In this example, the thickness of a film with (0001) faces is sought at which the minimum direct gap of SiO2 (P3_121) reaches 3.579 eV, within 0.009 eV. The question is answered by calculations with PBE in Quantum ESPRESSO 7.5. It should be kept in mind that runs are possible at 7.4, 9.2, 11 and 12.9 Å and at no other settings.

The search is started at 11 Å, where 3.722 eV is obtained.

The result is too high, but with only one run it is not known which way the setting should be changed. A second run is therefore made at 7.4 Å, and 3.576 eV is obtained. The result is close enough to the target, 3.579 eV, and no further runs are needed. In total, two runs were made.